Target: a work function of 3.86 eV within 0.05 eV. Candidates: 11 films that contain magnesium. Calculations: PBEsol, the unnamed code, one at a time. Values of mean nearest-neighbour distance from earlier calculations are as follows.

| candidate | crystal structure | film | mean nearest-neighbour distance (Å) |
|---|---|---|---|
| MgCo2(10-10) | P6_3/mmc | 12.3 Å | 2.447 |
| Mg4NiO5(100) | C2/m | 17.1 Å | 2.029 |
| BaMgZnGe2(100) | – | 9 Å, Zn at the surface | 2.758 |
| CaMgSi2Ge2(11-20) | R3m | 5.8 Å | 2.553 |
| Mg3Sn(0001) | P6_3/mmc | 5.2 Å | 3.125 |
| Mg3NiO4(10-10) | – | 12 Å, Ni at the surface | 1.946 |
| Mg2Hg3Pb(001) | – | 14 Å, Pb at the surface | 2.976 |
| MgGa3Ni4(10-10) | R-3m | 3.6 Å | 2.363 |
| Mg2Si(311) | antifluorite | 11.4 Å | 2.605 |
| Mg2TaPt3(101) | P4/mmm | 11.1 Å | 2.691 |
| MgZn4O5(100) | C2/m | 17.4 Å | 2.032 |

Earlier results for films that contain magnesium show that those with a larger mean nearest-neighbour distance mostly have a smaller work function. This guides the choice among the candidates.

1. The first candidate is CaMgSi2Ge2(11-20). Its work function: 3.80 eV.
2. Below the target, so the choice moves to a smaller mean nearest-neighbour distance. MgGa3Ni4(10-10) (2.363 Å) gives 3.99 eV.
3. A straight line through the last two results puts the target at a mean nearest-neighbour distance of about 2.493 Å. Nearest among those left: MgCo2(10-10) (2.447 Å), which gives 3.84 eV.

The target is 3.86 eV, and this crystal meets it. Total: three runs.